Which biaxial strain in the (0001) plane brings NiCl2 (R-3m) to the desired volume per atom

I looked for the biaxial strain in the (0001) plane at which NiCl2 (R-3m) has a volume per atom of 19.102 Å³, allowing 0.040 Å³ either way, using PET-OMat-S+D3(BJ) in UPET. The calculations can only be carried out at -3, -2, -1 and 0 %, so the answer is limited to these settings.

The calculation at 0 %, the first of the series, gave 19.370 Å³.

It is known that stretching a crystal usually gives it more volume. As the value was too high, the next run used -1 %, and the result was 19.091 Å³.

With this result the target is met within the tolerance, after two runs.

Interpolating between the runs, exactly 19.102 Å³ would be reached at about -0.96 %.